Finding the pressure at which Ti3V2CN4 (R3m) reaches a target volume per atom

The question here is the pressure at which the volume per atom of Ti3V2CN4 (R3m) comes to 8.784 Å³, within 0.020 Å³. It is answered by calculations with PBEsol in VASP 6.6.1. Calculations can be done at 0, 3, 6, 9 and 12 GPa and at no other setting.

The first value, obtained at 3 GPa, is 8.955 Å³. It is known that pressure lowers the volume per atom. With the current value too high, the search continues at 6 GPa, which yields 8.873 Å³.

A linear estimate from the last two runs puts the target at about 9.3 GPa. The nearest available setting, 9 GPa, gives 8.796 Å³. This is within the tolerance, and the search ends.